The question here is at which pressure the Grüneisen parameter of ZnSe (zinc blende) reaches 0.63, within 0.01. Calculations with PBEsol in VASP 6.6.1 are used to answer it. Within this work, runs are possible at 0, 1, 2 and 3 GPa and at no other settings.

First, 0 GPa is tried, giving 0.79. A value that is too high at an end of the range leaves just one direction to go. So the search moves to 2 GPa. This run gives 0.68. The last two runs, joined by a straight line, place the target at about 2.9 GPa. At 3 GPa, the nearest setting to that, the result is 0.63. Here the tolerance is met, and the search stops after three runs in total.

The complete set of runs, arranged in the order in which they were made, is given in the table that follows.

<table>
<tr><th>pressure (GPa)</th><th>Grüneisen parameter at 300 K</th></tr>
<tr><td>0</td><td>0.79</td></tr>
<tr><td>2</td><td>0.68</td></tr>
<tr><td>3</td><td>0.63</td></tr>
</table>